Among 11 crystals of space group I4mm, one with a net spin moment per atom of 1.87 μB to within 0.06 μB is sought. Each candidate in turn is calculated with PBEsol in Quantum ESPRESSO 7.5. Earlier calculations give the density of states near the Fermi level of each candidate, as listed below.

```
candidate  DOS within 0.2 eV of the Fermi level (states/eV per atom)
LaScCoO4                                                       0.220
TiNbCu3                                                        0.605
HfRuPb2O6                                                      0.294
ScInNiO4                                                       0.283
SrCaVO4                                                        0.313
ZrTi3CrN5                                                      0.367
Fe4Ni3                                                         0.788
Fe2NiRu2                                                       1.225
Fe2Co2Ni                                                       1.250
CoCu3Ag                                                        0.664
ZrCr2CN2                                                       0.514
```

For crystals of space group I4mm, previous results indicate that the net spin moment per atom is mostly larger where the density of states near the Fermi level is higher. The search uses this to select candidates.

For CoCu3Ag, the first candidate, the calculated net spin moment per atom is 0.33 μB. Too low a result calls for a higher density of states near the Fermi level. The choice falls on Fe2Co2Ni, whose density of states near the Fermi level is 1.250 states/eV per atom, and it gives 1.86 μB. The result agrees with 1.87 μB within the tolerance, which identifies this crystal as the one sought.